Search over 11 crystals that contain indium for a shear modulus of 15.9 GPa, to within 0.9 GPa. Calculations: MACE-MPA-0 in MACE, one crystal at a time.

Previously calculated formation energy per candidate:

| candidate | structure | formation energy (eV/atom) |
|---|---|---|
| In2CS | P3m1 | 0.2945 |
| In6AsP5 | P3m1 | −0.2310 |
| Al4Ga3InO12 | R3 | −2.5150 |
| In3Sn | I4/mmm | 0.0092 |
| Al2In2Sb3N | Cmm2 | −0.1063 |
| In3As2P | Imm2 | −0.2464 |
| AlIn4Sb5 | R3m | −0.1174 |
| Y2GaInN4 | Pm | −0.8235 |
| Ga3InSb4 | Pmm2 | −0.1454 |
| AlGa2InSb4 | Pm | −0.1492 |
| GaIn2Te3 | C2/m | −0.2956 |

Earlier results for crystals that contain indium show that those with a higher formation energy mostly have a lower shear modulus. Used this to choose the next candidate. Run 1: Al4Ga3InO12, with a shear modulus of 105.5 GPa. Result above target. Next candidate In3Sn, whose formation energy of 0.0092 eV/atom is higher. It gives 4.0 GPa. Linear estimate from the last two results: target near a formation energy of −0.2867 eV/atom. Closest remaining candidate is GaIn2Te3 (−0.2956 eV/atom). Result: 17.1 GPa. A straight line through the last two results puts the target at a formation energy of about −0.2677 eV/atom. Nearest of those left is In3As2P, at −0.2464 eV/atom, and it gives 23.7 GPa. The result for In3As2P moved away from the target, against the rule of thumb, so formation energy is not all that counts. Carrying on. Going to a higher formation energy because the value is too high: Al2In2Sb3N, formation energy −0.1063 eV/atom, result 15.6 GPa. This is the crystal sought (target 15.9 GPa). Search stopped after five runs.